We want to find the pressure at which YbPd2Pb2 (I4/mmm) has a density of 11.17 g/cm³, within 0.03 g/cm³. The runs are done with r2SCAN in VASP. Keep in mind that calculations are available only at 0, 1.5, 3 and 4.5 GPa, so the answer has to be one of these settings.

A first run at 4.5 GPa gives 11.34 g/cm³. So far the result is too high. Recall that pressure raises the density. Following that, we try 3 GPa next and obtain 11.15 g/cm³. The target is met within the tolerance, and the search is complete. If we interpolate between the runs, we expect precisely 11.17 g/cm³ at about 3.16 GPa.